At which biaxial strain in the (001) plane does the volume per atom of HfNb2Pb3O9 (Cmmm) reach 13.630 Å³, within 0.020 Å³? WC calculations in SIESTA are used to find out. No settings other than -1, -0.5, 0, +0.5 and +1 % can be run.

At 0 %, the first calculation yields 13.546 Å³. Because stretching a crystal usually gives it more volume, a value that is too low points to +0.5 % as the next setting. That run gives 13.639 Å³. That matches the target of 13.630 Å³ within the tolerance, and the search stops here. Exactly 13.630 Å³ would lie at about +0.452 %, interpolated between the runs.